The aim here is to find the share of Co replaced by Pt that gives Ti3Co3Si2Ge (P-62m) a mean nearest-neighbour distance of 2.399 Å, within 0.001 Å. I ran the calculations with PBEsol in GPAW. The settings are limited to 0, 33.3, 66.7 and 100 %, so any run has to use one of them.

I began with a run at 0 % and got 2.397 Å. The first run, made at the limit of the available settings, produced a value that was too low. All remaining candidates therefore lay on one side of it, and of these I took 33.3 %, which gave 2.400 Å. Since this lies within the tolerance, no further runs were needed. The search took two runs in total. Interpolating between the runs, I estimate that exactly 2.399 Å would be reached at about 22.2 %.